We want to find the pressure at which InAgPCl (P-6m2) has a lattice parameter a of 4.51 Å, give or take 0.01 Å. To get there, we run rVV10 in VASP. The runs are limited to 0, 2, 4 and 6 GPa, with nothing in between.

At 6 GPa, the result is 4.49 Å. So far the result is too low. The physics helps here: pressure usually shortens the lattice parameters. Following that, we pick 4 GPa, which comes out at 4.54 Å. Neither 4 GPa nor 6 GPa gets within the tolerance of the target, even though 4.51 Å falls between their results and there is no setting in between. Of the two, 6 GPa comes closest, at 4.49 Å. Drawing a line between them, we'd expect to reach the target near 5.2 GPa.